A search was made among 14 crystals of space group P2_1/m for a mean nearest-neighbour distance of 1.8422 Å, within 0.0400 Å, with each candidate calculated in turn using r2SCAN in the unnamed code. The table below gives the known mean atomic mass of each candidate.

| candidate | mean atomic mass (u) |
|---|---|
| ZrHfS4 | 66 |
| Sc2Si2O7 | 23 |
| TiSnO3 | 43 |
| La2Si2O7 | 41 |
| Sb2Te2S | 106 |
| Mg2ZnO3 | 27 |
| Sr2ZnBiP | 96 |
| Ga2AsP | 61 |
| SrSeO3 | 43 |
| PbSO3 | 57 |
| Y2Si2O7 | 31 |
| ZrTa2C3 | 82 |
| SiGeSnN4 | 39 |
| WMo | 140 |

The choice of candidates was guided by earlier results for crystals of space group P2_1/m, in which the mean nearest-neighbour distance was mostly larger where the mean atomic mass was higher. Starting with Ga2AsP, the calculation gave 2.3554 Å. As the value exceeded the target, the next candidate was Sc2Si2O7, whose mean atomic mass was lower at 23 u. The result was 1.6909 Å. By a linear estimate from the two latest results, the target corresponds to a mean atomic mass of about 32 u. The closest remaining candidate, Y2Si2O7 at 31 u, yielded 1.7248 Å. A straight line through the last two results put the target at a mean atomic mass of about 59 u. Of the candidates left, PbSO3 came nearest, at 57 u, and it gave 1.7434 Å. The search, which comprised four runs in total, did not produce the wanted crystal. Its guiding rule and the results obtained up to that point required a mean atomic mass from 57 u to 61 u, and no remaining candidate met this condition. The nearest result, 1.7434 Å, belonged to PbSO3.